# Minimum direct gap among crystals that contain silicon

Among 10 crystals that contain silicon, one is sought whose minimum direct gap equals 5.44 eV, to within 0.20 eV. Candidates are calculated one after another with HSE06, using VASP. Prior to these calculations, the structures were relaxed with LDA.

The candidates and their known values of the mean atomic mass are presented in the following table.

| candidate | structure | mean atomic mass (u) |
|---|---|---|
| Si2Ge2SnC | P3m1 | 55.36 |
| SiGe | wurtzite | 50.36 |
| Ba2HfSi2O8 | P4bm | 49.02 |
| TiSiO4 | Cmmm | 23.32 |
| MoSi2 | P6_222 | 50.71 |
| SnSiO4 | Cmmm | 35.13 |
| MgZnSi2O6 | R3 | 24.18 |
| SiSe2O6 | P2_1/c | 31.34 |
| SiC | wurtzite | 20.05 |
| HfSi3O8 | C2/m | 32.56 |

Earlier results for crystals that contain silicon show that those with a higher mean atomic mass mostly have a smaller minimum direct gap, and this tendency guides the choice of candidates. The first candidate is Si2Ge2SnC, and its minimum direct gap comes out at 0.16 eV. Since the value falls short of the target, the search turns to a crystal with a lower mean atomic mass, namely MgZnSi2O6 (24.18 u). The result is 7.07 eV. A straight line through the last two results places the target at a mean atomic mass of about 31.54 u. Among the remaining candidates, SiSe2O6 comes nearest, with 31.34 u, and gives 5.94 eV. Joining the last two results by a straight line indicates a mean atomic mass of roughly 34.51 u for the target. The nearest remaining candidate is SnSiO4 (35.13 u), which gives 4.30 eV. According to a straight line through the two most recent results, the target corresponds to a mean atomic mass of about 32.50 u. The candidate closest to this value is HfSi3O8, with 32.56 u, and it produces 5.36 eV. The result matches the target of 5.44 eV, so this crystal is the one sought, found after five runs.